Minimum direct gap among crystals that contain aluminium

Goal: a minimum direct gap of 3.40 eV, within 0.10 eV. Candidates: 16 crystals that contain aluminium. Method: revPBE in SIESTA, one candidate per run.

The candidates and their known mean atomic mass are listed here.

| candidate | mean atomic mass (u) |
|---|---|
| GaAl3N4 (P3m1) | 26 |
| Al2SbAs (P-4m2) | 63 |
| AlGaIn2N4 (P3m1) | 48 |
| La2YAlO6 (Amm2) | 49 |
| AlBP2 (P-4m2) | 25 |
| Al3SbAs2 (Imm2) | 59 |
| Li2ScAlO4 (P-3m1) | 19 |
| YAlO3 (P6_3/mmc) | 33 |
| MgTiAl2O6 (R-3) | 22 |
| YScAlN3 (I4mm) | 34 |
| AlGaO3 (R32) | 29 |
| GaAlN2 (R-3m) | 31 |
| NbAlO4 (C2/m) | 31 |
| MgAl2C2 (P-3m1) | 20 |
| AlBiO3 (P6_3/mmc) | 57 |
| YAlN2 (P3m1) | 36 |

Earlier results for crystals that contain aluminium help here. In these, the minimum direct gap is mostly smaller when the mean atomic mass is higher.

First candidate: GaAlN2. Result: 2.49 eV.

Too low. Next is MgAl2C2, whose mean atomic mass is lower (20 u). The result is 2.92 eV.

This is too low, so we need a lower mean atomic mass. Li2ScAlO4 has 19 u. Its result is 3.42 eV.

This crystal fits. The search stops here.